## Matching a set band gap within crystals of three elements

Target: a band gap of 1.24 eV, give or take 0.20 eV. Candidates: 15 crystals of three elements. Method: PBEsol+D3 in GPAW, one crystal per run. The crystal structures were relaxed beforehand with PBEsol, a different method from the one used here.

Known beforehand, the mean atomic mass of the candidates:

\begin{tabular}{lrr}
\hline
candidate & structure & mean atomic mass (u) \\
\hline
CaCuBi & Pnma & 104.20 \\
SiGe5N8 & Pm & 35.95 \\
SrCO3 & R-3c & 29.53 \\
Mg3ZnS4 & Cmmm & 33.32 \\
ZnGeN2 & Pna2\_1 & 41.51 \\
Al3SbAs2 & Imm2 & 58.76 \\
MgGeAs2 & Pna2\_1 & 61.69 \\
BaMg2Sb2 & P-3m1 & 85.89 \\
InAlN2 & P4/mmm & 42.45 \\
ZnSiO3 & R32 & 28.29 \\
AlIn5N6 & Cm & 57.09 \\
AlIn4N5 & C2/m & 55.63 \\
Ga5As3P2 & Cm & 63.53 \\
SiGeO4 & P-42\_1m & 27.45 \\
CaCO3 & R-3c & 20.02 \\
\hline
\end{tabular}

Among crystals of three elements, a higher mean atomic mass has mostly gone with a smaller band gap in earlier results, so the search uses that.

First candidate: SrCO3. Its band gap comes out at 4.72 eV. Since that is too high, we pick a crystal with a higher mean atomic mass, namely Ga5As3P2 at 63.53 u. It gives 0.99 eV. On a straight line through the last two points, the target needs a mean atomic mass of roughly 61.25 u. Nearest among those left: MgGeAs2, at 61.69 u. It gives 0.79 eV. MgGeAs2 moves us away from the target instead of toward it. The mean atomic mass alone does not settle it. We go on searching. Since that is too low, we pick a crystal with a lower mean atomic mass, namely AlIn4N5 at 55.63 u. It gives 0.50 eV. AlIn4N5 went the wrong way, against the rule of thumb. The mean atomic mass does not decide everything. We continue. Since that is too low, we pick a crystal with a lower mean atomic mass, namely InAlN2 at 42.45 u. It gives 1.24 eV. So this is the crystal we were looking for.